We sought the strain along [110] under uniaxial stress at which the uniaxial stress of GaN (zinc blende) reaches -2.468 GPa, within 0.400 GPa. The uniaxial stress was calculated with PBEsol in VASP. Only -1.6, -0.8, +0.8 and +1.6 % are available as settings for the runs.

We started at +0.8 %. This gives 2.218 GPa.

It is known that more stretching needs more tensile stress. The result so far was too high, so the next setting was -0.8 %. This gave -2.281 GPa. The search stops here, since the result matches -2.468 GPa within the tolerance.